Task: find the biaxial strain in the (001) plane at which the band gap of AlGaCu2O4 (Imm2) reaches 1.313 eV, within 0.010 eV. Calculations use LDA in CP2K. Relaxation of the structures had been done separately with r2SCAN. The search is confined to -1, -0.5, 0, +0.5 and +1 %, since runs are possible at these settings only.

A first run at 0 % gives a value of 1.365 eV. The result lies above the target. A second run at +0.5 % is made to find the direction and yields 1.318 eV. The search ends here, since the result is close enough to the target. Total: two runs.